### The heat capacity at 300 K of GeO2 (rutile) as a function of share of Ge replaced by Si: locating a target value

Using PBEsol in VASP 6.6.1, we search for the share of Ge replaced by Si at which the heat capacity at 300 K of GeO2 (rutile) equals 17.6 J/(K·mol of atoms), give or take 0.2 J/(K·mol of atoms). Calculations are available only at 0, 25, 50, 75 and 100 %, so the answer has to be one of these settings.

Starting at 50 %, we find 15.9 J/(K·mol of atoms).

This is too low, and a single run does not tell us which way to move, so a second run is made at 0 %. It gives 17.5 J/(K·mol of atoms). This lies within the tolerance, so 17.6 J/(K·mol of atoms) counts as reached after two runs in total.